Picking a crystal from crystals of space group I4mm by its minimum direct gap

Which of these 9 crystals of space group I4mm has a minimum direct gap of 3.20 eV, within 0.10 eV? I calculated the minimum direct gap with HSE06@PBE in GPAW, one candidate at a time. All structures come from an earlier relaxation with PBE. Known mean atomic mass of the candidates:

| candidate | mean atomic mass (u) |
|---|---|
| HfWO5 | 63.2 |
| WGeO5 | 48.1 |
| KLi2AuO2 | 47.0 |
| LaYMgO4 | 45.2 |
| ZnSnO2 | 54.0 |
| CaLaAlO4 | 38.6 |
| WSnO5 | 54.6 |
| Cs2InSbBrCl5 | 76.0 |
| ZrWO5 | 50.7 |

I chose the next candidate using a trend from earlier results for crystals of space group I4mm: where the mean atomic mass is higher, the minimum direct gap is mostly smaller.

First candidate: Cs2InSbBrCl5, with 1.40 eV.

That is too low, so next is a crystal with a lower mean atomic mass: HfWO5, with 63.2 u. It gives 3.27 eV.

This is the crystal I was looking for, so the search ends here.